Finding the pressure at which Si3Ge2Sn3 (R3m) reaches a target mean nearest-neighbour distance

At which pressure does the mean nearest-neighbour distance of Si3Ge2Sn3 (R3m) come to 2.5188 Å, within 0.0010 Å? This was determined from GFN1-xTB calculations in tblite 0.8.0. Only the settings 0, 0.5, 1, 1.5 and 2 GPa are accessible in the present set of runs.

The first run, at 1.5 GPa, gives 2.5005 Å.

At this stage the result was too low. It is known that pressure usually brings the atoms closer together, so 0.5 GPa was chosen next, giving 2.5123 Å.

At 0 GPa, the setting closest to the linear estimate of -0.05 GPa, the result is 2.5185 Å.

The result agrees with the target of 2.5188 Å within the tolerance, so the search stopped here.